# Finding the biaxial strain in the (001) plane at which NiPd2PtSi4 (Pm) reaches a chosen in-plane stress

For NiPd2PtSi4 (Pm), the question is what biaxial strain in the (001) plane gives an in-plane stress of -4.4 GPa, within 0.4 GPa. Runs at different settings were calculated in SIESTA with LDA. Only a fixed set of settings is available for the runs, namely -1.5, -0.75, +0.75 and +1.5 %.

At +1.5 %, the first calculation gives 3.7 GPa. The current result is too high. From physics it is known that more stretching needs more tensile stress. Following this, the next run used +0.75 % and gave 1.9 GPa.

A straight line through the last two runs reaches the target at about -1.88 %. The nearest setting available is -1.5 %, which gives -4.1 GPa. This meets the target of -4.4 GPa within the tolerance, and the search ends.

All of these runs are collected in the following table, in the order they were carried out.

| strain (%) | in-plane stress (GPa) |
|---|---|
| 1.5 | 3.7 |
| 0.75 | 1.9 |
| -1.5 | -4.1 |